At which biaxial strain in the (001) plane does the mean nearest-neighbour distance of GaN (zinc blende) come to 1.991 Å, to within 0.001 Å? Calculations with PBE in CP2K are used to answer this. Calculations are available only at the following settings: 0, +0.8, +1.6 and +2.4 %.

The initial setting is 0 %, and the corresponding result is 1.976 Å. So far the result is too low. It is known that stretching a crystal usually moves its atoms apart. The search therefore moves to +1.6 %, which yields 1.986 Å. Linear estimation from the two latest results suggests a setting of about +2.40 %. The nearest one available, +2.4 %, returns 1.991 Å. This value meets the target of 1.991 Å within the tolerance, which concludes the search.